The question is at which biaxial strain in the (0001) plane the volume per atom of Hf5CN4 (R-3m) reaches 12.4 Å³, within 0.1 Å³. We answer it with PBE calculations in VASP 6.6.1. Only -1.5, 0, +1.5 and +3 % are possible settings for a run here.

At -1.5 % the result is 11.6 Å³. The current value is too low, and stretching a crystal usually gives it more volume. So the next run uses 0 %. The result is 11.8 Å³.

That step went the right way but not far enough, so we go on to +3 %. It gives 12.3 Å³. That is within the tolerance, so the search stops here.